Search of crystals that contain bromine for a wanted c-axis lattice thermal conductivity at 300 K

The question is which of 8 crystals that contain bromine has a c-axis lattice thermal conductivity at 300 K of 1.06 W/(m K), within 0.04 W/(m K). The c-axis lattice thermal conductivity at 300 K is calculated with PBEsol in VASP, one candidate at a time.

From earlier calculations, the transverse speed of sound of each candidate is already known:

```
candidate           transverse speed of sound (km/s)
LuBi2BrO4 (P4/mmm)                               2.2
Ca2PBr (R-3m)                                    2.8
Sr2AsBr (R-3m)                                   2.1
Sr2PBr (R-3m)                                    2.3
Sr2BrN (R-3m)                                    2.5
Na2BrCl (P4/mmm)                                 2.2
Ca2AsBr (R-3m)                                   2.4
Li4BrN (R-3m)                                    3.4
```

Among crystals that contain bromine, a higher transverse speed of sound mostly goes with a higher c-axis lattice thermal conductivity at 300 K, at least in earlier results. That is a useful guide here.

The first candidate is LuBi2BrO4, and its c-axis lattice thermal conductivity at 300 K comes out as 1.42 W/(m K). Since the result is above the target, I picked Sr2AsBr, with a lower transverse speed of sound of 2.1 km/s, and got 1.06 W/(m K). This crystal matches 1.06 W/(m K) within tolerance, which ends the search.